We require the biaxial strain in the (001) plane that brings the density of states near the Fermi level of Zr2Ni (I4/mcm) to 1.131 states/eV per atom (tolerance 0.006 states/eV per atom). Runs were made with GPAW 26.7.0 at the PBE level. For this study, calculations are possible at -1.6, -0.8, 0, +0.8 and +1.6 % and at no other setting.

We began at −0.8 %, which gives 1.065 states/eV per atom.

The result falls short of the target, but one run cannot show the trend. A second run at 0 % gives 1.097 states/eV per atom.

A straight line through the last two runs suggests +0.85 %. The nearest setting that can be used is +0.8 %, giving 1.127 states/eV per atom.

This meets the target of 1.131 states/eV per atom within tolerance. The search is complete after three runs.

The table below lists each run in turn, from first to last.

| strain (%) | DOS within 0.2 eV of the Fermi level (states/eV per atom) |
|---|---|
| −0.8 | 1.065 |
| 0 | 1.097 |
| 0.8 | 1.127 |